The task is to find the pressure at which SiSn3O8 (P2/m) has a mean nearest-neighbour distance of 1.9147 Å, give or take 0.0020 Å. We use rigid-ion Morse in LAMMPS and try one setting after another. Only 0, 5, 10 and 20 GPa are available as settings for the runs, and any answer must be chosen from among them.

We begin with a first run at 5 GPa, which gives 1.9263 Å.

Since the result so far is too high and since pressure usually brings the atoms closer together, the sensible next step is 10 GPa. Running it gives 1.9137 Å.

The result lies within the tolerance, which means the search is finished. Reaching 1.9147 Å took two runs.